Biaxial strain in the (0001) plane as a control on the strain normal to the plane of K2NaCl3 (P-3m1)

The task: find the biaxial strain in the (0001) plane at which K2NaCl3 (P-3m1) has a strain normal to the plane of -0.6 %, within 0.1 %. We calculate with PBE in GPAW 26.7.0. Runs are available at -1.5, -0.75, +0.75 and +1.5 % and at no other setting, so the answer must be one of these.

We start with -1.5 % and obtain 1.3 %.

The last value is too high, and a crystal that is stretched in a plane usually gets thinner across it. So we step to -0.75 %, where the calculation returns 0.7 %.

The last two runs, joined by a straight line, put the target at about +0.87 %. We take +0.75 % as the nearest setting and find -0.6 %.

That value lies close enough to the target, -0.6 %, and we stop after three runs.